Which of 11 crystals that contain vanadium has a degree of spin polarisation near the Fermi level of 44.1 %, within 2.0 %? To answer this, the degree of spin polarisation near the Fermi level was calculated for one candidate at a time with r2SCAN in GPAW 26.7.0. For every crystal, the structure entering these calculations had first been relaxed with PBEsol.

Already available for all candidates is the mean atomic mass, as listed here.

| candidate | mean atomic mass (u) |
|---|---|
| VPbH8 (Amm2) | 26.6 |
| KVAg2F6 (Fm-3m) | 42.0 |
| Sr2TiVTe6 (P-3m1) | 104.0 |
| VPd3 (Cu3Au type) | 92.6 |
| KNa2VF6 (Fm-3m) | 25.0 |
| Rb2KVF6 (Fm-3m) | 37.5 |
| LiVTe2 (R-3m) | 78.3 |
| VMnBiAs (P3m1) | 97.4 |
| VPt3 (Cu3Au type) | 159.0 |
| KVTl2F6 (Fm-3m) | 61.3 |
| VNiSi (half-Heusler) | 45.9 |

The choice of candidates was guided by earlier results for crystals that contain vanadium, in which those with a higher mean atomic mass mostly show a lower degree of spin polarisation near the Fermi level.

First in line is KNa2VF6, yielding 100.0 %. Too high. A crystal with a higher mean atomic mass is chosen, Sr2TiVTe6 (104.0 u), and gives 44.9 %. This crystal is therefore the one sought, and the search ends here.